Target for this search: a minimum direct gap of 4.3 eV, within 0.2 eV, among 10 crystals that contain germanium. Candidates are calculated in turn with HSE06 in VASP. As input, the calculations used structures previously relaxed with r2SCAN. Each candidate comes with a known mean atomic mass, listed here.

```
candidate     structure  mean atomic mass (u)
ZrPtGe     half-Heusler                   120
SiGe6O8           F-43m                    39
GeC              P6_3mc                    42
Si5GeSn2          P-42m                    56
Ca3HfGeO7          I4mm                    40
Zr2SiGeO8           I-4                    34
TiGeO4             Pnc2                    31
SiGe2Sn              Cm                    73
SiGe2P4          P2_1/m                    42
HfSiGeO6             P2                    42
```

For crystals that contain germanium, earlier results indicate that minimum direct gap mostly falls where mean atomic mass is higher. The search uses this to pick candidates.

The first candidate is ZrPtGe, with a minimum direct gap of 2.5 eV.

Since the result is too low, SiGe2Sn is chosen next for its lower mean atomic mass of 73 u, and it gives 0.2 eV.

Contrary to the rule of thumb, the value for SiGe2Sn lies further off, so mean atomic mass does not settle everything. The search goes on from here. Since the result is too low, TiGeO4 is chosen next for its lower mean atomic mass of 31 u, and it gives 4.3 eV.

Being within the tolerance, this crystal concludes the search.